# Setting the mean nearest-neighbour distance of Al3Cu2 (P-3m1) through the biaxial strain in the (10-10) plane

This section describes how I searched for the biaxial strain in the (10-10) plane at which the mean nearest-neighbour distance of Al3Cu2 (P-3m1) equals 2.4883 Å within 0.0030 Å, with calculations at the PBEsol level in SIESTA 5.4.2. Only -1.6, -0.8, 0, +0.8 and +1.6 % can be used as settings.

I started at 0 %, which gives 2.4727 Å.

The value so far is too low. Since stretching a crystal usually moves its atoms apart, I moved to +0.8 %, which gave 2.4874 Å.

That is close enough to the target of 2.4883 Å, and no further runs were needed.